**Finding the pressure at which Ni7Si2Ge2 (P3m1) has the desired change in volume per atom**

For Ni7Si2Ge2 (P3m1), the pressure is sought at which the change in volume per atom equals -2.22 % to within 0.10 %. The calculations use PET-OMat-S in UPET 0.3.1. Runs can be carried out at the following settings only: 2, 4, 6 and 8 GPa.

The first run, at 2 GPa, gives -1.12 %. The first value, obtained at the extreme setting, exceeds the target. Only one side is left open, and the next run, with 4 GPa, gives -2.18 %. The result lies within the tolerance of the target value, so the search is complete after two runs.